The question addressed here is which strain along [0001] under uniaxial stress gives GaBP2 (P3m1) a maximum zone-centre phonon frequency without LO shift of 743 cm⁻¹, to within 3 cm⁻¹. Runs are carried out with PET-MAD-S 1.6 in UPET. The set of permitted settings is limited to -2, -1, 0, +1 and +2 %, and any run must use one of these.

A first calculation at 0 % returns 714 cm⁻¹. That is too low, but which way to go is not yet known from one run. A trial at -2 % gives 744 cm⁻¹. The search therefore stops at -2 %, where the value of 744 cm⁻¹ meets the target of 743 cm⁻¹. In all, two runs were needed. Interpolation between the results puts the setting for exactly 743 cm⁻¹ at approximately -1.93 %.